Which of 8 crystals that contain magnesium has a Young's modulus of 83 GPa, within 5 GPa? Calculations in MACE with MACE-MPA-0 answer this, one candidate after another.

The table below gives the volume per atom for each candidate. These values come from earlier calculations.

```
candidate	volume per atom (Å³)
MgCdO2 (P4/mmm)	11.99
Mg3Si2GeP6 (P31m)	22.14
MgHg5Se3S3 (Pm)	28.39
Mg6Si2SO (C2/m)	18.72
MgZn4CdO6 (P3)	13.02
MgFeS2O8 (Amm2)	11.99
MgZnAl3InO8 (Cm)	10.76
CaMgRh4O8 (F-43m)	12.27
```

Earlier results for crystals that contain magnesium help here. In them, volume per atom and Young's modulus mostly move in opposite directions. The choice of candidate follows from this.

1. MgCdO2 is the first candidate. It gives a Young's modulus of 165 GPa.
2. The value is too high. We therefore choose a crystal with a larger volume per atom. That crystal is Mg6Si2SO, with 18.72 Å³. It gives 34 GPa.
3. The value lies below the target. So the next candidate should have a smaller volume per atom. We take MgZn4CdO6, whose volume per atom is 13.02 Å³. The result is 93 GPa.

The search ends here without a match. The results so far, together with the rule that guided the search, place the wanted volume per atom between 13.02 Å³ and 18.72 Å³. None of the untried candidates has a volume per atom in that range. The closest result was that of MgZn4CdO6, at 93 GPa.